Search over biaxial strain in the (001) plane for a given mean nearest-neighbour distance of Zr2Al3Ga3 (I-4m2)

Task: set the biaxial strain in the (001) plane so that the mean nearest-neighbour distance of Zr2Al3Ga3 (I-4m2) is 2.825 Å, within 0.002 Å. Method: PET-OMAD-S. Program: UPET. The available settings are -1.6, -0.8, 0, +0.8 and +1.6 %. No other setting can be run.

The search starts at 0 %. The result is 2.807 Å.

The value so far is too low. Since stretching a crystal usually moves its atoms apart, the next setting is +0.8 %. It gives 2.819 Å.

Not far enough yet. Going further, to +1.6 %, gives 2.830 Å.

Between +0.8 % and +1.6 % there is no further setting. The target 2.825 Å lies between their results. Neither is within the tolerance. We report +1.6 % as the closest, with 2.830 Å. A straight line through the two results gives about +1.24 %.

The table gives every run in sequence.

```
strain (%),mean nearest-neighbour distance (Å)
0,2.807
0.8,2.819
1.6,2.830
```